The task: find, among 8 crystals of space group Ama2 that contain sulfur, one with a lattice parameter c of 10.737 Å, to within 0.030 Å. Each candidate is calculated separately with PET-OMat-S in UPET 0.3.1. The table below gives the mean atomic mass of all candidates. These values are known beforehand.

```
candidate     mean atomic mass (u)
Zn4TeSe2S                    72.39
In2CdS4                      67.18
LiGa2CuS4                    42.27
AgGaS2                       60.43
TiZnCu2Se2S2                 57.80
CdCu2SiS4                    49.48
ZnCu2GeS4                    49.17
CuAgHgGeS4                   71.61
```

In crystals of space group Ama2 that contain sulfur, mean atomic mass and lattice parameter c mostly rise together: a higher mean atomic mass goes with a larger lattice parameter c. Earlier results show this, and we use it here.

We start with CuAgHgGeS4. The result is 10.923 Å. Above the target. Next candidate: In2CdS4, with a lower mean atomic mass of 67.18 u. Result: 11.290 Å. This is further from the target, not closer. So mean atomic mass does not explain everything. The search continues after In2CdS4. Since the result is too high, we choose a crystal with a lower mean atomic mass. This is CdCu2SiS4, at 49.48 u. Its result is 11.547 Å. For CdCu2SiS4, the value moved the wrong way. The mean atomic mass alone does not decide the result. We continue. Since the result is too high, we choose a crystal with a lower mean atomic mass. This is LiGa2CuS4, at 42.27 u. Its result is 10.731 Å. The result is within the tolerance of the target. We have found the crystal.